Objective: find the number of layers at which the band gap of MoSe2 (R3m) reaches 1.565 eV within 0.040 eV. Each run is a PBE calculation in PySCF 2.15.1. Atomic positions and cell parameters were taken from a preceding PBE+D3(BJ) relaxation. Runs are available only at the following settings: 1, 2, 3 and 4 layers.

At 2 layers, the calculated value is 1.110 eV.
This is below the target. One run does not show in which direction to move, so a second run is made at 4 layers. It gives 0.830 eV.
Reversing direction, the run at 1 layer gives 1.568 eV.
The result agrees with the target of 1.565 eV within the tolerance. The search is complete after three runs.

All runs described above are listed below in order of execution.

```
layers  band gap (eV)
2               1.110
4               0.830
1               1.568
```